To find where the density of SiSnSe2S2 (C2) equals 3.875 g/cm³ within 0.010 g/cm³, we vary the biaxial strain in the (001) plane and calculate each setting with PBEsol in GPAW. We compute this quantity only at 0, +1.5, +3 and +4.5 %.

The search begins at +4.5 %, which yields 3.678 g/cm³.

The value so far is too low. Since stretching a crystal usually lowers its density, the next run uses +3 %, which gives 3.746 g/cm³.

From a linear estimate, the target lies at about +0.2 %. The nearest setting we can use is 0 %, and it yields 3.878 g/cm³.

We reach the target at 0 %, where the calculation gives 3.878 g/cm³.